### Tuning the band gap of B6PN5 (Cm) by biaxial strain in the (001) plane

For B6PN5 (Cm), we need the biaxial strain in the (001) plane at which its band gap comes to 1.94 eV within 0.06 eV. We find it with PBE runs in VASP 6.6.1. Only the settings -2.4, -1.2, 0, +1.2 and +2.4 % are available for runs.

The first run, at 0 %, gives 1.36 eV. Since the result falls short and a single run cannot show the direction, we probe +2.4 %. The result is 1.91 eV. This lies within the tolerance of the target, so the search ends after two runs.